For Bi2SbS3 (P-3m1), we seek the pressure giving a lattice parameter c of 8.1497 Å, with a tolerance of 0.0100 Å, from LDA calculations carried out in VASP. Calculations are available only at 0, 0.5, 1, 1.5 and 2 GPa.

Starting at 0.5 GPa, we obtain 8.2477 Å. It is known that pressure usually shortens the lattice parameters. As the result was too high, the search moved to 1.5 GPa and obtained 8.1465 Å. The run at 1.5 GPa gives 8.1465 Å, which meets the target of 8.1497 Å. The search took two runs. Exactly 8.1497 Å would follow at about 1.468 GPa, by interpolation between the runs.